Search over share of S replaced by Te for the target density of GeSnS4 (I-4)

Runs with PBEsol in VASP determine at which share of S replaced by Te the density of GeSnS4 (I-4) equals 3.83 g/cm³, within 0.10 g/cm³. We can run calculations only at 0, 25, 50, 75 and 100 %.

The first run, at 25 %, gives 4.06 g/cm³.

Too high, and with only one run the right direction is unclear, so we probe 50 %, which returns 4.62 g/cm³.

We turn back and run at 0 %, on the other side, which gives 3.48 g/cm³.

Between 0 % and 25 % there is no further setting, and the target of 3.83 g/cm³ sits between their results. Neither is within the tolerance. The search reports 25 % as the closest, at 4.06 g/cm³, and estimates by a straight line that the target lies near 15 %.